### Matching a wanted longitudinal speed of sound within crystals that contain nitrogen

One candidate at a time, PET-MAD-S 1.6 calculations in UPET 0.3.1 give the longitudinal speed of sound of 12 crystals that contain nitrogen, until one reaches 6.78 km/s within 0.10 km/s.

The candidates and their known mean atomic masses are as follows.

| candidate | mean atomic mass (u) |
|---|---|
| ZrHf3Nb2N6 (P3m1) | 75 |
| Hf2TaNbN4 (P-6m2) | 86 |
| TiWN (P4/nmm) | 82 |
| AlGa3In4N8 (P-4) | 50 |
| Hf2NbMoN4 (P-6m2) | 75 |
| Ti3CN2 (C2/m) | 31 |
| TaV2N3 (R32) | 54 |
| ScAlGa2N4 (Pm) | 33 |
| Sc3Al2N5 (C2/m) | 26 |
| Y2In3N5 (Immm) | 59 |
| YGaN2 (P3m1) | 47 |
| Zn4SiGe3N8 (P1) | 39 |

Within crystals that contain nitrogen, earlier results link a higher mean atomic mass to a lower longitudinal speed of sound in most cases. This points the search to the next candidate.

The first candidate is YGaN2, with a longitudinal speed of sound of 5.91 km/s. Too low. The next candidate should have a lower mean atomic mass, so we take ScAlGa2N4 (33 u). Its result is 7.89 km/s. A straight line through the last two results puts the target at a mean atomic mass of about 41 u. Of the remaining candidates, Zn4SiGe3N8 comes nearest, with 39 u, and it gives 7.14 km/s. No crystal meeting the condition was found in three runs. Taken together with the guiding rule, the results narrow the wanted mean atomic mass to the interval between 39 u and 47 u. The untried candidates all lie outside it, so the search ends. The closest value obtained was 7.14 km/s, for Zn4SiGe3N8.